The task is to identify which of 12 crystals of four elements has a density of 3.38 g/cm³ within 0.40 g/cm³. Candidates are calculated one after another with MACE-MPA-0, using MACE.

The following table gives the known mean atomic mass of each candidate.

```
candidate            mean atomic mass (u)
Sr3HfSn2O9 (P4/mmm)                    55
GaBAsN (Pmn2_1)                        42
Ca2LaPC (P4mm)                         52
Cs2InAuCl6 (Pmn2_1)                    79
BaCoPdAs2 (I-4m2)                      91
TiTaNb2C4 (P4/mmm)                     58
In3AsPN (Pm)                           77
Li4InAu2Sn (R3m)                       82
ZrHf6TaN8 (Fmm2)                       91
CdCuPb2O4 (P4/mmm)                     82
Sc2GaPt8Sb (R3m)                      154
Mg4Te2SeS (P3m1)                       58
```

For crystals of four elements, a higher mean atomic mass has been found in earlier results to go mostly with a higher density, and the selection was guided accordingly.

1. The calculation for BaCoPdAs2, chosen as the first candidate, gives 6.91 g/cm³.
2. A crystal with a lower mean atomic mass is required because the result lies above the target. TiTaNb2C4, with a mean atomic mass of 58 u, is calculated next and gives 8.69 g/cm³.
3. The result for TiTaNb2C4 moved away from the target, contrary to the rule of thumb, so the mean atomic mass alone does not determine the outcome. The search is continued. Since the value is too high, the search moves to a lower mean atomic mass. For Ca2LaPC, with 52 u, 3.52 g/cm³ is obtained.

This is within the tolerance of the target, 3.38 g/cm³, and this crystal is therefore identified as the one sought. The search ended after three runs.